## Matching a wanted defect formation energy among point defects in crystals that contain hafnium

Here the aim is to find, among 9 point defects in crystals that contain hafnium, one with a defect formation energy of 4.1 eV, within 0.2 eV. The calculations use r2SCAN in VASP 6.6.1 and cover one candidate at a time.

Earlier calculations give the maximum shift of a host atom for every candidate. They are listed below.

\begin{tabular}{lrrr}
\hline
candidate & crystal structure & defect & max. shift of a host atom (Å) \\
\hline
Hf2SiGeO8 & I-4 & Hf vacancy (site 1 of 2), cell of 23 atoms & 0.486 \\
HfTiCN & P4/mmm & C interstitial, cell of 33 atoms & 0.325 \\
Hf2InC & P6\_3/mmc & In vacancy, cell of 31 atoms & 0.028 \\
HfGeSn2O8 & Imm2 & O vacancy (site 2 of 4), cell of 35 atoms & 0.363 \\
SrHfB2C2 & P-3m1 & Hf vacancy, cell of 23 atoms & 0.071 \\
SrHfSb2 & R-3m & Hf vacancy, cell of 27 atoms & 0.094 \\
HfTiSi4 & F222 & Hf vacancy, cell of 35 atoms & 0.220 \\
Hf2Ti3CN4 & R3m & N-on-C antisite, cell of 40 atoms & 0.026 \\
HfTi2NbSi8 & Pm & Si vacancy (site 7 of 8), cell of 23 atoms & 0.106 \\
\hline
\end{tabular}

Earlier results for point defects in crystals that contain hafnium show that those with a larger maximum shift of a host atom mostly have a higher defect formation energy. This guides the choice.

1. The search starts with the N-on-C antisite in Hf2Ti3CN4. It gives -1.8 eV.
2. Since this is too low, the Hf vacancy in HfTiSi4 is chosen next. Its maximum shift of a host atom, 0.220 Å, is larger. It gives 4.0 eV.

This crystal is the one sought. The search took two runs.